Using MS2 in VASP 6.6.1, we calculate the effective hole mass of 16 crystals that contain aluminium one at a time until one reaches 0.65 mₑ, within 0.02 mₑ.

We already know the minimum direct gap of each candidate from previous calculations. The values are as follows.

| candidate | structure | minimum direct gap (eV) |
|---|---|---|
| AlN | wurtzite | 4.65 |
| YScAlN3 | C2/m | 0.77 |
| AlBP2 | P3m1 | 1.88 |
| YSc3AlN5 | Cm | 1.55 |
| InAlN2 | R3m | 0.86 |
| ScAl2Ga2N5 | R3m | 2.67 |
| Al2BSb2As | P3m1 | 0.42 |
| Al3Ga2AsP4 | Imm2 | 1.92 |
| AlSb | wurtzite | 1.44 |
| Y2AlInN4 | I-4m2 | 1.97 |
| Al3Ga2Sb4As | Imm2 | 0.87 |
| AlGaSbAs | R3m | 0.88 |
| AlInP2 | P3m1 | 2.05 |
| GaAlP2 | P3m1 | 2.17 |
| Sc2AlGaO6 | R3 | 4.91 |
| TaAlPb2O6 | P4/mmm | 1.50 |

For crystals that contain aluminium, earlier results link a larger minimum direct gap to a larger effective hole mass in most cases. We let this steer the search.

We begin the search with AlSb and obtain 0.26 mₑ. The result falls short, so we pick ScAl2Ga2N5, whose minimum direct gap is larger at 2.67 eV. We obtain 0.66 mₑ. So this is the crystal we want. The search takes two runs in total.